The goal is a density of 6.573 g/cm³, within 0.100 g/cm³. There are 12 crystals that contain selenium to choose from, and each is calculated with PBE in GPAW 26.7.0 only when needed.

Each candidate's mean atomic mass is given below. It does not need to be calculated:

```
candidate    structure  mean atomic mass (u)
Sr4ScNbSe8        C2/m                    80
CdHg4Te4Se         I-4                   150
BaSeS               Cc                    83
Al2Ag2TeSe3         C2                    79
Mg2SeS           P-4m2                    40
GaAuSeS            R3m                    94
Zn2TeSe           R-3m                    84
ZnCrSeS             Cm                    57
AlMo4Se8         F-43m                    80
Ba2Sr2TeSe3     P4/mmm                   102
CrAgSeS            R3m                    68
MgHfZnSe4         C2/m                    83
```

Earlier results for crystals that contain selenium show that those with a higher mean atomic mass mostly have a higher density, and this guides the choice.

As a first candidate, GaAuSeS gives 8.099 g/cm³.

That is too high, so the next candidate should have a lower mean atomic mass: CrAgSeS, with 68 u. It gives 5.642 g/cm³.

From a linear estimate based on the last two results, the target lies near a mean atomic mass of 78 u. We take Al2Ag2TeSe3 (79 u) and get 4.923 g/cm³.

The result for Al2Ag2TeSe3 moved away from the target, against the rule of thumb, so mean atomic mass is not all that counts. The search goes on. Since the result is too low, we pick a crystal with a higher mean atomic mass, namely Zn2TeSe (84 u), and get 6.504 g/cm³.

Since the result lies within the tolerance, the search is over and this crystal is the one sought.